# Finding the pressure that gives Al2SeS (R3m) a chosen effective electron mass

The pressure is varied until the effective electron mass of Al2SeS (R3m), calculated with LDA in CP2K 2026.2, lies within 0.010 mₑ of 0.426 mₑ. Calculations are available only at 0, 1.5, 3 and 4.5 GPa.

The first run, at 0 GPa, gives 0.456 mₑ. At the first setting, which lies at one end of those available, the value is too high. It follows that the next candidate is 3 GPa. This run gives 0.380 mₑ.

A linear estimate from the last two runs puts the target near 1.2 GPa. The closest available setting is 1.5 GPa, which gives 0.408 mₑ. No setting meets the target of 0.426 mₑ. It lies between the results for 0 GPa and 1.5 GPa, and the closer of these is 1.5 GPa with 0.408 mₑ. Linear interpolation places the target near 0.9 GPa.